Of 14 crystals of the Cu3Au type, one is sought whose elastic constant C12 is 162.45 GPa, within 7.00 GPa. Runs use MACE-MPA-0 in MACE, one candidate after another.

The table lists the mean nearest-neighbour distance for each candidate, taken from earlier calculations.

```
candidate  mean nearest-neighbour distance (Å)
Cu3Pt                                     2.64
ScNi3                                     2.62
Co3Ag                                     2.61
Ti3Pd                                     2.85
LaBi3                                     3.55
TaFe3                                     2.61
Al3Ni                                     2.69
VPd3                                      2.77
HfIr3                                     2.81
Rh3Mo                                     2.73
La3Mg                                     3.64
CaIn3                                     3.34
K3Sr                                      4.59
AgPt3                                     2.82
```

Among crystals of the Cu3Au type, a larger mean nearest-neighbour distance has mostly gone with a lower elastic constant C12 in earlier results. The search uses this as a guide, within crystals of the Cu3Au type.

The search starts with HfIr3, whose elastic constant C12 comes out at 201.15 GPa. Above the target, so the search moves to a larger mean nearest-neighbour distance. CaIn3, with 3.34 Å, gives 19.94 GPa. Joining the last two points with a straight line gives a mean nearest-neighbour distance near 2.92 Å. Ti3Pd, with 2.85 Å, is nearest among the rest and gives 128.79 GPa. Below the target, so the search moves to a smaller mean nearest-neighbour distance. AgPt3, with 2.82 Å, gives 161.50 GPa. This is the crystal that was looked for, so the search ends here.